Here is a search problem. For HfTiN2 (Pmmn), at which pressure does the lattice parameter c come to 5.181 Å within 0.002 Å? The runs use PET-MAD-S 1.6 in UPET. Only the settings 0, 1.5, 3 and 4.5 GPa are open to us, so we work with these.

At 0 GPa, the first calculation gives 5.195 Å. With the result too high, we use a piece of physics: pressure usually shortens the lattice parameters. That puts the next setting at 3 GPa, and the calculation gives 5.171 Å. From the last two results, a straight line suggests about 1.8 GPa. So we try 1.5 GPa, the nearest available setting. The result is 5.182 Å. The result falls within the tolerance, so the search is finished after three runs.

All of the runs so far are collected in the following table, listed in the order they were made.

```
pressure (GPa)  c (Å)
0               5.195
3               5.171
1.5             5.182
```